Goal: a volume per atom of 27.8 Å³ for ZnPbSe2 (R3m), within 0.1 Å³, by choice of pressure. The runs are done with PET-MAD-S 1.6 in UPET 0.3.1. The choice of settings is limited to 0, 1.5, 3 and 4.5 GPa.

A first run at 0 GPa returns 29.9 Å³. So far the result is too high. We know that pressure lowers the volume per atom. This points to 3 GPa as the next setting, which gives 27.8 Å³. The result lies within the tolerance, and the target of 27.8 Å³ is met after two runs.